Search over 13 crystals that contain indium for an estimated Vickers hardness of 4.32 GPa, within 0.40 GPa. One PET-MAD-S 1.6 calculation per candidate, run in UPET 0.3.1.

The table lists the formation energy of each candidate, taken from earlier calculations.

| candidate | structure | formation energy (eV/atom) |
|---|---|---|
| Al2InAsP2 | Cm | -0.58 |
| Ga2In2Sb3As | Pm | -0.26 |
| Al4GaInN6 | Pm | -1.18 |
| Al6InAs6P | Imm2 | -0.59 |
| In4AsP3 | Cm | -0.37 |
| In2SbP | R3m | -0.24 |
| In5SbAs3P | Cm | -0.33 |
| In3SbP2 | P3m1 | -0.28 |
| Ga3In3Sb5As | Cm | -0.25 |
| Ga2InSb3 | P3m1 | -0.22 |
| Al2GaIn3Sb3As3 | Cm | -0.27 |
| InSiP | R3m | -0.19 |
| Ga3In2N5 | C2 | -0.42 |

The choice of candidates follows a trend seen earlier for crystals that contain indium. Those with a higher formation energy mostly have a lower estimated Vickers hardness.

The search starts at Ga2InSb3, which gives an estimated Vickers hardness of 3.77 GPa. Too low. Ga3In3Sb5As, whose formation energy is -0.25 eV/atom, is lower in formation energy and gives 3.74 GPa. The result for Ga3In3Sb5As moved away from the target, against the rule of thumb. Formation energy is not all that counts. The search continues. To bring the value up, In3SbP2 is chosen for its lower formation energy (-0.28 eV/atom). Result: 3.87 GPa. To bring the value up, In5SbAs3P is chosen for its lower formation energy (-0.33 eV/atom). Result: 3.75 GPa. In5SbAs3P went the wrong way despite its formation energy, so the formation energy alone does not decide. Continuing. To bring the value up, In4AsP3 is chosen for its lower formation energy (-0.37 eV/atom). Result: 4.37 GPa. That is within the tolerance around the target of 4.32 GPa, so this crystal is the answer. The search took five runs.